Films with (11-20) faces: a search on electron affinity

Question: which of 12 films with (11-20) faces has an electron affinity of 3.907 eV, within 0.060 eV? We calculate the electron affinity one candidate at a time, using HSE06@PBE in GPAW. The crystal structures were relaxed beforehand with LDA.

We already have band gaps for all candidates from earlier calculations. They are listed below.

| candidate | crystal structure | film | band gap (eV) |
|---|---|---|---|
| GaAlN2(11-20) | P3m1 | 7.8 Å | 3.49 |
| LaYO3(11-20) | P-3m1 | 7.5 Å | 4.10 |
| MgZnO2(11-20) | R-3m | 4.5 Å | 1.98 |
| Ga2AsP(11-20) | R3m | 3.9 Å | 2.37 |
| LiZnSb(11-20) | P6_3mc | 6.5 Å | 0.75 |
| Li2ZrMoO6(11-20) | R-3 | 5.1 Å | 5.33 |
| NaYAsBr(11-20) | R3m | 12.4 Å | 2.35 |
| NaSnP(11-20) | P6_3mc | 5.8 Å | 1.45 |
| GaAlP2(11-20) | P3m1 | 9.6 Å | 2.39 |
| In3AsP2(11-20) | P3m1 | 8.3 Å | 1.82 |
| YAgSe2(11-20) | P3m1 | 6.2 Å | 2.20 |
| AlGaInAs3(11-20) | P3m1 | 8.1 Å | 1.69 |

For films with (11-20) faces, earlier results link band gap and electron affinity. As the band gap rises, the electron affinity usually falls. The choice follows that link.

Candidate 1 is NaYAsBr(11-20). It gives 2.235 eV. This is too low. So we pick a crystal with a smaller band gap: LiZnSb(11-20), at 0.75 eV. It gives 3.910 eV. This is the crystal the search was after. It took two runs to find it.